Using ABINIT 10.8.3 with PBE, 12 crystals that contain sulfur are screened one at a time for a density of states near the Fermi level of 0.82 states/eV per atom, within 0.04 states/eV per atom. Earlier calculations give the mean nearest-neighbour distance for every candidate, as listed below.

| candidate | structure | mean nearest-neighbour distance (Å) |
|---|---|---|
| HfSnS4 | R-3m | 2.67 |
| HfS | WC type | 2.61 |
| Hg2TeS | R3m | 2.66 |
| IrS2 | rutile | 2.34 |
| TiS | NiAs type | 2.48 |
| TiS | R-3m | 2.43 |
| Ti2CS | P6_3/mmc | 2.25 |
| TaInS2 | P6_3/mmc | 2.59 |
| TiS | rock salt | 2.48 |
| TiS | zinc blende | 2.37 |
| Ag4TeS | R-3m | 2.71 |
| KTaS3 | cubic perovskite | 2.63 |

Within crystals that contain sulfur, the mean nearest-neighbour distance and the density of states near the Fermi level have tended to move in opposite directions: those with a larger mean nearest-neighbour distance mostly have a lower density of states near the Fermi level. This informs the choice.

TaInS2 was calculated first and gives 0.41 states/eV per atom. That is too low, so a crystal with a smaller mean nearest-neighbour distance is next: TiS (NiAs type), with a mean nearest-neighbour distance of 2.48 Å. It gives 0.61 states/eV per atom. From the last two results, a linear estimate calls for a mean nearest-neighbour distance of roughly 2.36 Å. Next is TiS (zinc blende), with 2.37 Å, returning 1.35 states/eV per atom. Drawing a straight line through the last two points places the target near a mean nearest-neighbour distance of 2.45 Å. TiS (R-3m) (2.43 Å) is nearest among those left and gives 0.82 states/eV per atom. Target of 0.82 states/eV per atom met. This crystal is the one the search was after.